There are 11 crystals that contain scandium to choose from, and the aim is an effective hole mass of 0.717 mₑ, within 0.030 mₑ. Each candidate's effective hole mass is computed separately at the LDA (VWN) level in FLEUR. Before these calculations, the structures were relaxed using PBEsol.

Previous calculations provide the band gap for all of the candidates. These values are given below.

```
candidate,band gap (eV)
ScAlInN3 (P3m1),1.58
ScAlO3 (P6_3/mmc),2.72
ScTaO4 (P-4m2),2.51
ScInN2 (R-3m),1.78
Sc2BiBrO4 (P4/mmm),2.18
Sc2BiIO4 (P4/mmm),1.97
LaScO3 (P3m1),3.47
ScInN2 (R3m),1.30
Y2ScInN4 (R3m),0.76
ScInN2 (Pm),1.39
Sc3GaN4 (R-3m),0.40
```

The choice is guided by earlier results for crystals that contain scandium, in which the effective hole mass is mostly larger where the band gap is larger. Starting with ScTaO4, one obtains an effective hole mass of 1.214 mₑ. The next candidate, ScAlInN3, has a smaller band gap, namely 1.58 eV, since the last result was too high. Its value is 0.706 mₑ. The result agrees with the target of 0.717 mₑ to within the tolerance, so this crystal is the one required.